We seek, among 15 crystals that contain indium, one whose formation energy is -1.4507 eV/atom within 0.0600 eV/atom, calculating the formation energy of one candidate at a time with PBEsol in VASP 6.6.1.

Known in advance, the mean atomic mass of every candidate:

```
candidate	mean atomic mass (u)
YAl2InO6 (P-3m1)	35.4
GaIn4Sb2As3 (Cm)	99.7
GaIn2As2P (P-4m2)	80.0
GaInN2 (Cmmm)	53.1
Ga2InAg3C3 (P-62m)	68.2
In7As2P3N2 (Imm2)	76.8
Ga2In2Sb3As (Cm)	101.2
CsInCl4 (R-3m)	64.9
In4Cu (C2/m)	104.6
InAg3 (Cmmm)	109.6
NbInGe2O6 (P4/mmm)	44.9
In4BiSb3 (Pmm2)	129.2
In2B5P7 (R3m)	35.8
AlIn5As4N2 (Pmm2)	77.4
Al4In2As5N (P3m1)	60.5
```

Among crystals that contain indium, a higher mean atomic mass has mostly gone with a higher formation energy in earlier results. The choice of candidate follows this trend.

The first candidate is Al4In2As5N. Its formation energy: -0.2967 eV/atom.

Too high, so a crystal with a lower mean atomic mass is next: YAl2InO6, with mean atomic mass 35.4 u. It gives -2.8571 eV/atom.

Estimate (straight line, last two results): mean atomic mass of 49.2 u. Remaining candidate closest to it: GaInN2, 53.1 u. Result: 0.0418 eV/atom.

The last two results, joined by a straight line, place the target near a mean atomic mass of 44.0 u. NbInGe2O6, with 44.9 u, comes nearest and gives -1.4444 eV/atom.

The target is -1.4507 eV/atom, and this crystal meets it. Total: four runs.